To find which of 15 scandium-doped crystals that contain oxygen has a change in volume per atom of -2.22 % within 0.20 %, candidates are calculated singly with PBEsol in VASP. Earlier calculations provide the distance to the site's neighbours of all candidates. They are listed here.

| candidate | crystal structure | defect | mean distance to neighbours (Å) |
|---|---|---|---|
| Zr3HfO8 | Pmm2 | Sc-doped, cell of 24 atoms | 2.0902 |
| Lu2O3 | P-3m1 | Sc-doped, −1.5% biaxial strain in the (0001) plane, cell of 30 atoms | 2.2775 |
| YH3O3 | P6_3 | Sc-doped, cell of 28 atoms | 2.3668 |
| InGaZnO4 | R3m | Sc-doped, cell of 28 atoms | 2.1415 |
| GaIn3O6 | R3 | Sc-doped, cell of 40 atoms | 2.1386 |
| SrTiO3 | cubic perovskite | Sc-doped, cell of 40 atoms | 2.0338 |
| La2Pt2O7 | Fd-3m | Sc-doped, cell of 44 atoms | 2.3218 |
| Ti3VO8 | Cmmm | Sc-doped, cell of 24 atoms | 2.0675 |
| TaNb3Al4O16 | Immm | Sc-doped, cell of 24 atoms | 2.0877 |
| HfTiO4 | Pmc2_1 | Sc-doped, cell of 24 atoms | 2.0365 |
| ZrHf3O8 | Pmm2 | Sc-doped, cell of 24 atoms | 2.0922 |
| LaAlO3 | R-3c | Sc-doped, cell of 40 atoms | 2.0314 |
| AlGa3O6 | Cm | Sc-doped, cell of 30 atoms | 1.9629 |
| MgTiB2O6 | R-3 | Sc-doped, cell of 40 atoms | 2.0914 |
| Zr3GeO8 | I-42m | Sc-doped, cell of 24 atoms | 2.0555 |

The choice among scandium-doped crystals that contain oxygen is guided by earlier results. Within scandium-doped crystals that contain oxygen, a larger distance to the site's neighbours mostly comes with a smaller change in volume per atom.

A first calculation for Sc-doped Zr3HfO8 yields -0.25 %.

Too high, so the search moves to a larger distance to the site's neighbours. Sc-doped Lu2O3, with 2.2775 Å, gives -0.32 %.

The result exceeds the target. Sc-doped YH3O3, whose distance to the site's neighbours is larger at 2.3668 Å, follows and gives -2.08 %.

This crystal meets the target of -2.22 %, so the search stops here.